I looked for the biaxial strain in the (0001) plane at which the minimum optical phonon frequency of GaAlN2 (P3m1) hits 183.3 cm⁻¹ (tolerance 0.4 cm⁻¹), using PBEsol in Quantum ESPRESSO. Runs are only available at -2, -1, 0, +1 and +2 %.

First run at 0 %, result 181.0 cm⁻¹. That is too low, and one run doesn't tell which way to go, so I tried −1 %: 178.6 cm⁻¹. A straight line through the last two runs reaches the target at about +1.0 %. The nearest available setting is +1 %, which gives 183.1 cm⁻¹. That is within the tolerance, so the search stops here.

All runs, in the order they were made:

| strain (%) | min. optical phonon at Γ (cm⁻¹) |
|---|---|
| 0 | 181.0 |
| −1 | 178.6 |
| 1 | 183.1 |